Finding the share of Sn replaced by Si that gives Ge11Sn5 (Pm) a chosen lattice parameter b

We want the share of Sn replaced by Si that brings the lattice parameter b of Ge11Sn5 (Pm) to 4.049 Å, to within 0.010 Å. Calculations with LDA in CP2K are used to find it. Calculations are available only at the following settings: 0, 40, 60, 80 and 100 %.

At 60 %, the first calculation gives 3.994 Å.

The value is too low. With only one run we cannot tell the direction, so we try 100 % next and get 3.901 Å.

From a straight line through the last two points, the target should lie near 36 %. The nearest setting we can use is 40 %, and it gives 4.048 Å.

With that, the target is reached within the tolerance and the workflow stops.